At which biaxial strain in the (0001) plane does the mean nearest-neighbour distance of TiFeO3 (R-3) come to 1.9453 Å, to within 0.0010 Å? This question is addressed through PET-OMat-S calculations carried out in UPET. The available settings are limited to 0, +1, +2 and +3 %, and calculations at intermediate values are not possible.

The initial run was made at 0 % and produced 1.9304 Å. Because stretching a crystal usually moves its atoms apart, a value that is too low indicates which side of the range to pursue. The run at +1 % was chosen on that basis and yields 1.9375 Å. A linear estimate from the last two results places the target at about +2.1 %. The run was made at +2 %, the closest setting available, and yielded 1.9448 Å. The search is therefore complete, having required three runs in total.